The aim here is to find the thickness of a film with (10-10) faces at which CdS (wurtzite) has a band gap of 1.616 eV, give or take 0.020 eV. Each run uses PBE in VASP. For this, the options are 7.3, 10.9, 14.5 and 18.1 Å, with nothing outside that list.

First up is 14.5 Å, giving 1.366 eV.

This is too low, and the right direction is not yet known. At 18.1 Å, the second run gives 1.304 eV.

That moved away from the target. Turning to the other side, the run at 10.9 Å gives 1.460 eV.

That moved in the right direction, though not far enough. Going on to 7.3 Å gives 1.624 eV.

That is within tolerance of the target, so the search stops here after four runs.